Among 13 crystals that contain beryllium, we look for one with a minimum direct gap of 0.98 eV, within 0.20 eV, calculating each candidate separately with PBEsol in GPAW. The table lists the mean nearest-neighbour distance of each candidate, taken from earlier calculations.

```
candidate,mean nearest-neighbour distance (Å)
MgBeCd2Se4 (Pmm2),2.42
BeSiN2 (Pca2_1),1.71
Zn3Be2HgS6 (P3m1),2.24
Zn2BeSeS2 (Imm2),2.20
RbNaBeF4 (P6_3),1.84
Be3NF3 (Pm-3m),1.82
CaBe2As2 (P-3m1),2.44
BeSiN2 (I-42d),1.76
MgBeHg2Te4 (P3m1),2.67
Zn3BeTe4 (P3m1),2.55
BeCd2Te2Se (P3m1),2.57
ZnBeCd4Te4Se2 (P3m1),2.59
BeCd2Te2S (I-4m2),2.50
```

Earlier results for crystals that contain beryllium show that those with a larger mean nearest-neighbour distance mostly have a smaller minimum direct gap. This guides the choice of candidates.

The search begins with Be3NF3. Its minimum direct gap is 6.46 eV.

The result lies above the target. The next candidate therefore has a larger mean nearest-neighbour distance: MgBeHg2Te4, at 2.67 Å, which gives 0.32 eV.

A linear estimate from the last two results places the target near a mean nearest-neighbour distance of 2.58 Å. The closest remaining candidate is ZnBeCd4Te4Se2 (2.59 Å), which yields 0.29 eV.

For ZnBeCd4Te4Se2, the result moved away from the target. This shows that the mean nearest-neighbour distance is not the whole story. The search goes on from here. Since the value is too low, we turn to BeCd2Te2S, with a smaller mean nearest-neighbour distance of 2.50 Å. The result is 0.95 eV.

That matches the target of 0.98 eV, so this is the crystal that was sought.